We want to find, among 9 crystals that contain indium, a crystal whose density of states near the Fermi level is 0.604 states/eV per atom, allowing 0.010 states/eV per atom. The density of states near the Fermi level is calculated for one candidate after another with revPBE in GPAW 26.7.0.

Before choosing, we list the mean nearest-neighbour distance of each candidate, which earlier calculations have already provided.

| candidate | structure | mean nearest-neighbour distance (Å) |
|---|---|---|
| Mg3In | Cu3Au type | 3.208 |
| InSb | CsCl type | 3.309 |
| BeInAs | P6_3/mmc | 2.601 |
| InPd | CsCl type | 2.879 |
| InPt3 | Cu3Au type | 2.875 |
| In2Pt | antifluorite | 2.816 |
| InAuPtSn | F-43m | 2.993 |
| InRh | CsCl type | 2.821 |
| InBP2 | P3m1 | 2.152 |

Among crystals that contain indium, a larger mean nearest-neighbour distance has mostly gone with a higher density of states near the Fermi level in earlier results. We use this to decide which candidate to try.

The first candidate is BeInAs, and its density of states near the Fermi level comes out as 0.228 states/eV per atom. That is too low, so we turn to a crystal with a larger mean nearest-neighbour distance: Mg3In, whose mean nearest-neighbour distance is 3.208 Å. It gives 0.415 states/eV per atom. The value falls short, so we go to InSb, whose mean nearest-neighbour distance of 3.309 Å is larger. We obtain 0.599 states/eV per atom. The search is complete after three runs, since this crystal meets the requirement.